In this part we want to find the pressure at which the density of B2PN (P-6m2) reaches 2.181 g/cm³, within 0.010 g/cm³. To answer this we ran calculations with PBE+D3(BJ) in VASP. The calculations could be done at 0, 1, 2 and 3 GPa only.

We started at 0 GPa and got 2.105 g/cm³.

Our current value is too low. From physics we expect that pressure raises the density. Following that, we chose 1 GPa, and it gave 2.187 g/cm³.

This meets the target of 2.181 g/cm³ within the tolerance, which ends the search.

If we interpolate between our runs, the value would be exactly 2.181 g/cm³ at roughly 0.93 GPa.